Calculations with PBEsol in the unnamed plane-wave code were made, one candidate at a time, to find which of 12 point defects in crystals that contain oxygen had a change in volume per atom of 3.92 % within 0.20 %.

Earlier calculations had already given the distance to the site's neighbours of every candidate. These values are listed below.

```
candidate	crystal structure	defect	mean distance to neighbours (Å)
ZnCdO2	P-4m2	Mg-doped, cell of 32 atoms	1.9838
ZrHfO4	Pmmn	Ta-doped, cell of 48 atoms	2.0075
KZn2BBr2O3	R32	As-doped, cell of 36 atoms	2.0384
CaVO2	C2/m	Ti-doped, cell of 32 atoms	2.1446
TaInO4	P2/c	12.5% Zn	2.1138
Nb2O5	C2/c	5% V	1.9223
Pt2PbO4	P-1	Cu-doped, cell of 28 atoms	1.9221
BaRuO3	P6_3/mmc	Se-doped, cell of 30 atoms	2.3523
SnSiO4	C222_1	Ga-doped, cell of 24 atoms	1.8284
HfO2	Pca2_1	25% Y	2.2844
MgO2	Pa-3	Pb-doped, cell of 48 atoms	2.4285
Ba2CoO4	Pnma	Fe-doped, cell of 28 atoms	1.7560
```

The candidates were ordered using earlier results for point defects in crystals that contain oxygen: in those, a larger distance to the site's neighbours mostly meant a larger change in volume per atom. For TaInO4 with 12.5% Zn, the first candidate, the change in volume per atom came out as -0.73 %. This was too low, so a crystal with a larger distance to the site's neighbours came next: Pb-doped MgO2, whose distance to the site's neighbours was 2.4285 Å. It gave 3.98 %. This one fell within the tolerance and was taken as the result of the search for 3.92 %.